Our question concerns Ni3Mo2P (P6_3/mmc): which biaxial strain in the (10-10) plane yields a mean nearest-neighbour distance of 2.426 Å within 0.002 Å? We proceed by running SevenNet-l3i5 calculations in SevenNet. Calculations are available only at -2.25, -1.5, -0.75 and 0 %, so the answer has to be one of these settings.

Starting at 0 %, we find 2.442 Å.

-0.75 % is the next choice: the value is too high, and stretching a crystal usually moves its atoms apart. It yields 2.427 Å. With 2.427 Å at -0.75 %, the target of 2.426 Å is met, after two runs.